### Target Poisson's ratio for ScAg (CsCl type): a scan over share of Ag replaced by Cu

We seek the share of Ag replaced by Cu for which the Poisson's ratio of ScAg (CsCl type) equals 0.3085 within 0.0020. The calculations are done with PBEsol using VASP. Runs were possible only at the settings 25, 50, 75 and 100 %.

The starting point is 25 %. It gives 0.3400. Since the first setting lies at one end of the range, a result that is too high leaves only one side open. The search moves to 50 %. This run gives 0.3308. The result moved toward the target but fell short. We continue to 75 %. This gives 0.3184. A linear estimate from the last two points puts the target near 95 %. We run at 100 %, the closest setting available. The result is 0.3085. The tolerance is met, and the search stops after four runs.